The target is a density of 5.16 g/cm³ for Ga2In2Se3S (P3m1), within 0.01 g/cm³. The setting to vary is strain along [11-20] under uniaxial stress. Each run uses PBE+D3(BJ) in VASP. The settings at which a calculation may be performed are restricted to -3, -2, -1 and 0 %.

The search begins at -1 %. There the value is 5.10 g/cm³. So far the result was too low. It is known that stretching a crystal usually lowers its density. That pointed to -2 % as the next setting. The run gave 5.13 g/cm³.

A straight line through the last two runs reaches the target at about -3.0 %. The nearest available setting is -3 %. It gives 5.16 g/cm³. This result is within the tolerance. In total the search used three runs.